### Finding a crystal with a given lattice parameter b among crystals of space group Pm that contain tin

We have 10 crystals of space group Pm that contain tin. We want one with a lattice parameter b of 4.070 Å, give or take 0.020 Å. Each candidate is calculated separately with rev-vdW-DF2 in VASP 6.6.1. The mean atomic mass is available for all candidates. Here are the values:

```
candidate     mean atomic mass (u)
Ge7SnTe3Se5                   87.8
Zr2Sn2Se3S5                   68.1
Sn4Te2Se3SO2                  85.9
Ge7SnTe2Se5S                  81.8
Sn8Te3Se4S                   105.0
Si3Sn                         50.7
Hf2Sn2Se3S5                   82.6
TiSn3Se7S                     82.4
Cd2Sn2Se3S                    91.4
Ti2Sn2Se3S5                   60.9
```

Here is a rule of thumb for crystals of space group Pm that contain tin. When the mean atomic mass is higher, the lattice parameter b is mostly larger, too. Earlier results support this, and we use it to choose. Take Ge7SnTe2Se5S first. It gives 3.996 Å. Below target. We go to Sn4Te2Se3SO2, with its higher mean atomic mass of 85.9 u, and get 3.766 Å. The result for Sn4Te2Se3SO2 moved away from the target. That goes against the rule of thumb. So the mean atomic mass is not all that matters. We fell short. So we pick Sn8Te3Se4S, which has a higher mean atomic mass of 105.0 u. The result is 4.276 Å. Draw a straight line through the last two results. It puts the target at a mean atomic mass of about 97.3 u. Of the crystals left, Cd2Sn2Se3S comes nearest, at 91.4 u. It gives 4.129 Å. The last two results define a straight line. That line reaches the target near a mean atomic mass of 85.9 u. So we take Ge7SnTe3Se5, at 87.8 u, and get 4.063 Å. That result falls inside the tolerance. The search ends here with this crystal, after five runs.